Which of these 13 crystals that contain niobium has a density of states near the Fermi level of 0.93 states/eV per atom, within 0.03 states/eV per atom? To answer that, the candidates were calculated one at a time with PBEsol in Quantum ESPRESSO. We already have the mean nearest-neighbour distance of each candidate from previous calculations. They are:

```
candidate           mean nearest-neighbour distance (Å)
Ba2NbFeO6 (P4/mmm)                                2.138
HfNbMo2N4 (P2/m)                                  2.189
NbV2CN2 (Pm)                                      1.956
NbRuO4 (Cmmm)                                     1.997
TiNb (Pmm2)                                       2.697
NbCo3 (Cu3Au type)                                2.536
TaNbNi2 (P4/mmm)                                  2.675
TaNbRu2 (P2/m)                                    2.614
Nb3Sn (Cu3Au type)                                2.951
ZrNb3C4 (R-3m)                                    2.240
Nb2AsC (P6_3/mmc)                                 2.323
RbLaTiNbO6 (F-43m)                                2.138
TiNb2C3 (P-3m1)                                   2.194
```

The choice is guided by earlier results for crystals that contain niobium: in those, a larger mean nearest-neighbour distance mostly came with a higher density of states near the Fermi level.

For the first run I took TiNb, and the result is 1.38 states/eV per atom.

The value is too high. Going to a smaller mean nearest-neighbour distance leads to Nb2AsC at 2.323 Å, which gives 0.36 states/eV per atom.

Drawing a straight line through the last two points, the target should lie near a mean nearest-neighbour distance of 2.532 Å. The closest remaining candidate is NbCo3 at 2.536 Å, which gives 0.94 states/eV per atom.

That is close enough to 0.93 states/eV per atom, so the search stops with this crystal.